## Strain along [100] under uniaxial stress as a means of setting the band gap of Si3Ge2SnN8 (C2/m)

The aim is to find the strain along [100] under uniaxial stress that brings the band gap of Si3Ge2SnN8 (C2/m) to 0.816 eV with a tolerance of 0.010 eV. Calculations are carried out at the LDA level in SIESTA 5.4.2. No settings other than 0, +1.2, +2.4 and +3.6 % were included in the calculations.

Starting at 0 %, we obtain 1.111 eV. With the extreme setting yielding an excessive value in the first run, the remaining candidates all lie on a single side. The subsequent calculation at +2.4 % returns 0.908 eV.

The last two runs, joined by a straight line, indicate a setting of about +3.5 %. The nearest available choice is +3.6 %, returning 0.823 eV. This value meets the target within the tolerance, and no further calculations are required.